The question here is at which biaxial strain in the (0001) plane the volume per atom of Al2AsP (R3m) reaches 22.298 Å³, within 0.050 Å³. Calculations with PBEsol in VASP are used to answer it. Calculations are available only at the following settings: -1, 0, +1 and +2 %.

We begin at 0 % and obtain 21.656 Å³. With the result too low, we can rely on a simple physical fact: stretching a crystal usually gives it more volume. The setting that this suggests next is +1 %, and it gives 21.972 Å³.

The last two runs, joined by a straight line, suggest about +2.0 %. We therefore try +2 %, the nearest available setting, which gives 22.292 Å³. The result lies within the tolerance of the target value, so no further runs are needed.